PBE calculations in VASP 6.6.1 are used to find the thickness of a film with (10-10) faces at which InSb (wurtzite) has an ionisation energy of 4.830 eV, to within 0.020 eV. Runs are limited to 4.1, 8.1, 12.2 and 16.2 Å.

Starting at 16.2 Å, the result is 4.511 eV. With the first run at one end of the range and its value too low, there is only one direction left to search. 12.2 Å comes next and yields 4.544 eV.

Still short of the target. Going further, to 8.1 Å, gives 4.602 eV. The last step moved toward the target but fell short, so 4.1 Å is next. It gives 4.827 eV. That lies close enough to the target of 4.830 eV, and the search stops here after four runs.